Mean nearest-neighbour distance of MgB2 (P6/mmm) as a function of pressure

Which pressure gives MgB2 (P6/mmm) a mean nearest-neighbour distance of 2.0031 Å, to within 0.0020 Å? Calculations with PW91 in VASP 6.6.1 are used to find out. Consider only 0, 3, 6 and 9 GPa, since runs at any other setting are not possible here.

We begin at 0 GPa and obtain 2.0166 Å.

The current result is too high. It is known that pressure usually brings the atoms closer together. The search therefore moves to 3 GPa, which gives 2.0043 Å.

The tolerance is satisfied, and the search is complete.